Among 11 crystals that contain tin, we look for one whose formation energy comes to -1.9845 eV/atom within 0.0900 eV/atom, calculating the formation energy with LDA in VASP 6.6.1 for one candidate after another. Previous calculations have already established the mean nearest-neighbour distance of the candidates, and these values are listed here.

\begin{tabular}{lrr}
\hline
candidate & structure & mean nearest-neighbour distance (Å) \\
\hline
Ba5SrSnPbO2 & P4/mmm & 2.847 \\
TiCo2Sn & Heusler & 2.572 \\
Si2Ge3Sn & Cmc2\_1 & 2.425 \\
Ca2ZrSnO6 & P4/mmm & 2.173 \\
Li6Zn2Pd6GeSn & Fmm2 & 2.562 \\
Al2SnPbO6 & P4/mmm & 1.982 \\
Si2Ge3Sn & I-4m2 & 2.444 \\
TiSnPb2O6 & P4/mmm & 2.114 \\
SiSnPb3 & R3m & 2.753 \\
SnO2 & I4\_1/amd & 2.047 \\
TiPd2Sn & Heusler & 2.741 \\
\hline
\end{tabular}

Earlier results for crystals that contain tin show that those with a larger mean nearest-neighbour distance mostly have a higher formation energy as well, and this guides the choice among the candidates.

The search starts with TiPd2Sn, and the result is -0.6459 eV/atom. Since the result exceeds the target, we turn to a smaller mean nearest-neighbour distance and take Si2Ge3Sn (Cmc2_1), with 2.425 Å, which gives 0.0422 eV/atom. Contrary to the rule of thumb, Si2Ge3Sn (Cmc2_1) takes the result further from the target, which shows that the mean nearest-neighbour distance is not the only factor at work. We continue the search all the same. As the last result is too high, we move to Al2SnPbO6, whose mean nearest-neighbour distance is smaller at 1.982 Å, and obtain -2.2734 eV/atom. A straight line through the last two results puts the target at a mean nearest-neighbour distance of about 2.037 Å. Of the candidates left, SnO2 comes nearest, with 2.047 Å, and it gives -1.9679 eV/atom. This is the crystal that was sought, and the search ends here.